I was looking for one among 11 crystals of space group C2 with an effective hole mass of 2.5 mₑ, to within 0.1 mₑ. Each candidate was calculated in turn in SIESTA using PBE. The structures were not relaxed in these runs, as that had already been done with PBEsol.

Values of minimum direct gap for all candidates were available from earlier calculations, as follows:

| candidate | minimum direct gap (eV) |
|---|---|
| LuYSi2O7 | 4.9 |
| Zn5Te2S3 | 1.8 |
| Sc4N3F3 | 2.2 |
| Si5Ge6Pb | 0.6 |
| LiScAs2O7 | 3.7 |
| Al5Ga2As7 | 1.7 |
| LuScSi2O7 | 4.9 |
| ScInSi2O7 | 3.7 |
| AlIn4As3P2 | 0.6 |
| ScGaSi2O7 | 4.2 |
| Si2SnO6 | 3.6 |

For crystals of space group C2, a larger minimum direct gap had mostly gone with a larger effective hole mass in earlier results. I chose candidates with that in mind. I started with AlIn4As3P2, which gave 0.1 mₑ. That was too low, so I took a crystal with a larger minimum direct gap next: Si2SnO6, with a minimum direct gap of 3.6 eV. It gave 3.0 mₑ. That was too high, so I took a crystal with a smaller minimum direct gap next: Sc4N3F3, with a minimum direct gap of 2.2 eV. It gave 2.5 mₑ. That was within the tolerance of the target, so this crystal was the one I was looking for.